To find which of 15 crystals that contain lanthanum reaches a Debye temperature of 711.83 K within 20.00 K, the Debye temperature is calculated for one candidate after another with r2SCAN in the unnamed code.

Earlier calculations give the volume per atom of each candidate:

| candidate | structure | volume per atom (Å³) |
|---|---|---|
| LaAs | rock salt | 29.809 |
| LaAl2 | cubic Laves | 22.412 |
| LaP | rock salt | 27.977 |
| LaAuSb2 | P4/nmm | 26.481 |
| LaAl | CsCl type | 27.690 |
| LaN | rock salt | 18.663 |
| LaAlO3 | cubic perovskite | 10.861 |
| LaSc2S4Cl | P4/mmm | 28.672 |
| La3In | Cu3Au type | 32.651 |
| La2MnCdO6 | R-3 | 12.903 |
| LaScAl2O6 | P-3m1 | 11.843 |
| La4Bi3Sb | Pm-3m | 36.526 |
| Ca3La3CdPb | R-3m | 32.988 |
| KLaHfO4 | P4/nmm | 15.726 |
| LaWO4 | Cmmm | 14.446 |

Trend from earlier results, limited to crystals that contain lanthanum: larger volume per atom, mostly lower Debye temperature. Candidates are picked accordingly. First calculated: LaScAl2O6, at 574.52 K. To bring the value up, LaAlO3 is taken next, with a smaller volume per atom of 10.861 Å³. It gives 698.07 K. It matches the target of 711.83 K. Search complete after two runs.